Using tblite and GFN1-xTB, a series of runs was performed on Al2AsP (P3m1) to locate the biaxial strain in the (0001) plane at which its mean nearest-neighbour distance equals 2.3837 Å within 0.0009 Å. The setting may take the values -0.75, 0, +0.75 and +1.5 % and no others.

The search begins at 0 %, where the result is 2.3915 Å.

The result up to this point is too high. Given that stretching a crystal usually moves its atoms apart, the setting -0.75 % is taken next, and it gives 2.3841 Å. This result is close enough to the target, within the stated tolerance, and the search ends at this point.